At which thickness of a film with (11-20) faces does the surface energy of ZnGeN2 (R3m) reach 1.054 J/m², within 0.004 J/m²? Calculations with SevenNet-0 in SevenNet answer this. Runs are available only at 4.8, 6.4, 8.1 and 9.7 Å.

The run at 9.7 Å comes first and gives 1.036 J/m². With the first run at an extreme setting and its value too low, the search can only continue to one side. 8.1 Å gives 1.053 J/m². That matches 1.054 J/m² within tolerance, so the search stops here, after two runs.